For ReMoS6 (P4/m), a mean nearest-neighbour distance of 2.1789 Å is targeted, with a tolerance of 0.0020 Å. The pressure is varied, and each setting is calculated with PBEsol in the unnamed plane-wave code. Each calculation must use one of the settings 0, 2, 4, 6 and 8 GPa. Settings outside this list are not available.

The first run, at 0 GPa, gives 2.1993 Å. The value obtained so far was too high. It is known that pressure usually brings the atoms closer together. The next run therefore used 2 GPa, on the side this points to. It gave 2.1860 Å.

Drawing a straight line through the last two points places the target near 3.1 GPa. At 4 GPa, the nearest setting, the result is 2.1738 Å. The settings 2 GPa and 4 GPa are adjacent in the available range. The target, 2.1789 Å, falls between their results. Neither result is within the tolerance, so no setting meets the target. The nearest result comes from 4 GPa and is 2.1738 Å. Linear interpolation between the two places the target at about 3.2 GPa.